**Finding the strain along [11-20] under uniaxial stress that gives W2SeS3 (P3m1) the volume per atom we want**

To find the strain along [11-20] under uniaxial stress at which the volume per atom of W2SeS3 (P3m1) comes to 18.33 Å³ (within 0.02 Å³), I did a series of PBE+D3(BJ) calculations with VASP. Runs are possible at 0, +1, +2 and +3 % and at no setting in between.

I started at 0 %, which gave 17.99 Å³. With the current value too low, and given that stretching a crystal usually gives it more volume, the sensible next step was +2 %. It produced 18.22 Å³. From a linear estimate through the last two runs, the target should be at about +3.0 %. At +3 %, the nearest available setting, the result was 18.34 Å³. That was close enough, so the search ended after three runs.

I have put every run mentioned above into the table below, listed in the order they were carried out.

```
strain (%)  volume per atom (Å³)
0                          17.99
2                          18.22
3                          18.34
```